The aim here is a volume per atom of 10.454 Å³ for Ta3Nb4VN8 (Cm), accurate to 0.040 Å³, and the setting to vary is the biaxial strain in the (001) plane. All runs use r2SCAN in the unnamed code. We should keep in mind that runs can only be made at the following settings: -2.4, -1.2, 0, +1.2 and +2.4 %.

We begin at 0 % and obtain 10.569 Å³. The value so far is too high. Since stretching a crystal usually gives it more volume, the next setting should lie on the side this indicates, and so we take -2.4 %, which gives 10.180 Å³. From a linear estimate based on the last two runs, the target should lie near -0.7 %. The run at -1.2 %, as close as the settings allow, gives 10.375 Å³. So the search stops short. The results for -1.2 % and 0 %, which are adjacent settings, bracket the target of 10.454 Å³, but neither is close enough. Of the two, -1.2 % comes nearer, at 10.375 Å³. Drawing a straight line between them, the target would be reached at about -0.7 %.